Let us find the biaxial strain in the (010) plane at which HfTiGe2O8 (C2/m) reaches an effective hole mass of 1.86 mₑ, to within 0.02 mₑ. We try settings one at a time, calculating each with GPAW with local orbitals at the PBEsol level. Keep in mind that the geometries come from an earlier relaxation with r2SCAN. The available settings are limited to -2, -1, 0, +1 and +2 %.

As a starting point we take 0 %, which gives 1.71 mₑ.

Too low so far. To see which way the value moves, we make a second run at +1 %, which gives 1.80 mₑ.

The last two runs define a straight line that meets the target at around +1.7 %. At +2 %, the closest setting, we get 1.91 mₑ.

The target of 1.86 mₑ lies between the results for +1 % and +2 %, which are neighbours among the available settings, but neither result is within the tolerance. The closest is +2 %, with 1.91 mₑ. A straight line between the two results would reach the target at about +1.5 %.